**Which of the crystals of space group Fm-3m has the band gap we want**

Take 9 crystals of space group Fm-3m. We're looking for a band gap of 1.397 eV, to within 0.200 eV. We compute one candidate at a time, with HSE06 in VASP.

We already know the formation energy of each candidate from earlier calculations. Here they are.

\begin{tabular}{lr}
\hline
candidate & formation energy (eV/atom) \\
\hline
BaSrGe2O6 & -2.241 \\
Ba2RuBiO6 & -1.894 \\
Ba2ZrSnO6 & -2.914 \\
Ba2BiAsO6 & -2.002 \\
Ba2ZrTiO6 & -3.379 \\
Ba2TaAlO6 & -3.150 \\
Ba6GeO8 & -2.389 \\
Sr2RuBiO6 & -1.808 \\
Ca2RuBiO6 & -1.658 \\
\hline
\end{tabular}

We look at earlier results for crystals of space group Fm-3m. Those with a higher formation energy mostly show a smaller band gap. So we choose with that in mind.

We start with Ba2TaAlO6. Its band gap comes out at 5.192 eV.

Too high. So next we want a higher formation energy. That's Ba2RuBiO6, at −1.894 eV/atom. It gives 1.337 eV.

That matches 1.397 eV. This is the one. It took two runs.